# The band gap of crystals that contain tellurium and a search for a target value

Our candidates are 11 crystals that contain tellurium. The goal is a band gap of 0.6 eV, within 0.1 eV. Each calculation uses PBEsol+D3 in GPAW 26.7.0 and covers one crystal. The structures used here come from an earlier relaxation with r2SCAN.

Here is the mean atomic mass of each candidate. These values are already known.

```
candidate,structure,mean atomic mass (u)
Zn4TeSeS2,P3m1,66.5
Cd2TeSe,P-4m2,107.8
HgZnTe2,R3m,130.3
MgZn3Te4,P-43m,91.4
Cd2TeSe,R-3m,107.8
ZnTe,zinc blende,96.5
Cd5HgTe4Se2,P3m1,119.2
CdHgTeS,R3m,118.2
Cd3TeSe2,Cmc2_1,103.8
MgTe,zinc blende,76.0
ZnHgTeSe,R3m,118.1
```

To choose, we use what earlier results show for crystals that contain tellurium. Those with a higher mean atomic mass mostly have a smaller band gap. First candidate: Cd5HgTe4Se2. Its band gap is 0.0 eV. The result is too low. We move to a lower mean atomic mass and take Cd3TeSe2 (103.8 u). It gives 0.2 eV. From the last two results, a straight line points to a mean atomic mass of roughly 73.0 u. We take MgTe, with 76.0 u, as the closest. It gives 2.3 eV. The linear estimate from the last two results is a mean atomic mass of about 98.5 u. ZnTe, at 96.5 u, is the nearest one left. Its result is 1.1 eV. So far the results point to a window. The wanted crystal should have its mean atomic mass between 96.5 u and 103.8 u. That follows from the data and from the rule we searched by. But no untried candidate sits in that window, so the search closes empty. Closest so far: Cd3TeSe2, with 0.2 eV.